# Finding the biaxial strain in the (100) plane that gives ZrTi3O8 (Cm) a desired density

To find out which biaxial strain in the (100) plane gives ZrTi3O8 (Cm) a density of 3.877 g/cm³, within 0.006 g/cm³, we carry out a series of PBE calculations in the unnamed code. Calculations are available only at the following settings: 0, +0.8, +1.6 and +2.4 %.

The search opens with a run at +0.8 %, which gives 3.861 g/cm³. With the result too low, we can rely on a simple physical fact: stretching a crystal usually lowers its density. The setting that this suggests next is 0 %, and it gives 3.891 g/cm³. Between 0 % and +0.8 % the result passes through 3.877 g/cm³, but no available setting lies close enough to it. The best we can offer is 0 %, which gives 3.891 g/cm³. If the results change linearly between the two settings, the target would be met at about +0.37 %.